Calculations with PBEsol, run in the unnamed code, can tell us at which biaxial strain in the (001) plane the density of SiGe2SnO8 (P-1) comes to 6.060 g/cm³, within a tolerance of 0.020 g/cm³. The calculations can only be carried out at a fixed set of settings, namely -1, 0, +1 and +2 %.

We begin at 0 %, which gives 6.023 g/cm³. The value so far is too low. Since stretching a crystal usually lowers its density, the next setting to try is -1 %, on the side this points to. It gives 6.102 g/cm³. The target of 6.060 g/cm³ falls in the gap between two neighbouring settings, -1 % and 0 %. Both results stay outside the tolerance, so no setting qualifies. The best available is 0 %, giving 6.023 g/cm³, while a straight-line estimate between the two points to about -0.5 %.